Among 9 films with (11-20) faces, the one sought has a surface energy of 0.61 J/m², allowing 0.05 J/m². Its surface energy is obtained candidate by candidate with LDA in VASP 6.6.1. Earlier calculations give the mean nearest-neighbour distance of each candidate, as listed below.

| candidate | crystal structure | film | mean nearest-neighbour distance (Å) |
|---|---|---|---|
| GaInSb2(11-20) | R3m | 4.4 Å | 2.6333 |
| ZnS(11-20) | R3m | 3.7 Å | 2.2163 |
| Hg2AsI(11-20) | R3m | 8.9 Å | 2.5833 |
| Ga3As2N(11-20) | P3m1 | 5.6 Å | 2.1586 |
| VTl2CS(11-20) | P-6m2 | 3.4 Å | 2.2715 |
| Al3NiPd(11-20) | P3m1 | 6.1 Å | 2.4275 |
| Ga2In2As3P(11-20) | R3m | 8.2 Å | 2.4366 |
| RuWN2(11-20) | P3m1 | 8.5 Å | 1.9469 |
| InSb(11-20) | wurtzite | 11.4 Å | 2.7815 |

In earlier results for films with (11-20) faces, crystals whose mean nearest-neighbour distance is larger mostly had a lower surface energy. The search follows this rule within the family. For GaInSb2(11-20), the first candidate, the calculation gives 0.48 J/m². With the result too low, Hg2AsI(11-20) is chosen for its smaller mean nearest-neighbour distance of 2.5833 Å. It returns 0.19 J/m². The result for Hg2AsI(11-20) moved away from the target, against the rule of thumb, so the mean nearest-neighbour distance is not all that counts. Since the result falls short of the target, Al3NiPd(11-20) follows, its mean nearest-neighbour distance being smaller at 2.4275 Å. The result is 1.75 J/m². Too high a value calls for a larger mean nearest-neighbour distance. The candidate Ga2In2As3P(11-20), with 2.4366 Å, is calculated next and gives 0.64 J/m². This crystal matches the target of 0.61 J/m² and is the one that was looked for. The search ends after four runs.